# Screening crystals of space group R3m that contain sulfur for a target band gap

Among 11 crystals of space group R3m that contain sulfur, we look for one with a band gap of 2.826 eV, within 0.100 eV. The band gap is calculated with PBE in Quantum ESPRESSO for one candidate after another. Before these calculations, the structures were relaxed with a different method, PBEsol. The table below lists the mean atomic mass of each candidate, which is already known.

```
candidate	mean atomic mass (u)
MgCdS2	50
Cd5Te4S	110
Cu5SeS4	52
MnCdSeS	70
Mg2SeS	40
MgS	28
CdHgTeS	118
Zn5SeS4	53
Zn3Be2SeS4	42
Pb5Te2Se2S	148
Hg5SeS4	121
```

To choose the next candidate, we use a trend seen in earlier results for crystals of space group R3m that contain sulfur: where the mean atomic mass is higher, the band gap is mostly smaller.

Our first candidate, Cu5SeS4, has a band gap of 0.000 eV. We fall short of the target, so the next candidate is Mg2SeS, with a lower mean atomic mass of 40 u. Its result is 2.743 eV. This value is within the tolerance, so this crystal is the one we wanted.